At which pressure does the minimum direct gap of Bi2SeO2 (I4/mmm) come to 1.33 eV, within 0.01 eV? This is answered by PBEsol calculations carried out in FLEUR MaX-R8.1. Relaxation of the crystal structures had been carried out with PBE in advance. Calculations can be carried out only at 0, 1.5, 3 and 4.5 GPa.

Starting at 0 GPa, the result is 1.25 eV. The opening run at the outermost setting gave too low a value. The search was accordingly continued on the only side left, with 1.5 GPa, for which 1.33 eV was obtained. This result lies within the tolerance of the target value, so no further runs were made.